Which of 9 crystals that contain tellurium has an effective electron mass of 0.41 mₑ, within 0.02 mₑ? Candidates are calculated one at a time, using r2SCAN in VASP 6.6.1. The structures were relaxed beforehand with r2SCAN+rVV10.

The table lists the band gap for each candidate. The values come from earlier calculations.

```
candidate         band gap (eV)
Ge4TeSeS2 (Pm)             0.78
Sn2TeSe (Pmn2_1)           0.57
SnBiSbTe4 (C2/m)           0.56
MoTeSe (P6_3mc)            0.82
Mo4Te7Se (Cm)              0.82
W4Te3Se4S (Pm)             1.00
Sc2GeTe4 (I-4m2)           0.46
Sc2TeSe2 (R3m)             0.69
MoTeSe (Cm)                0.81
```

Earlier results for crystals that contain tellurium show a trend. Those with a larger band gap mostly have a larger effective electron mass. This guides the choice.

Candidate one is SnBiSbTe4. Result: 0.16 mₑ. The result is too low. Next is Ge4TeSeS2, with a larger band gap (0.78 eV). It gives 0.42 mₑ. This crystal meets the target of 0.41 mₑ. The search stops.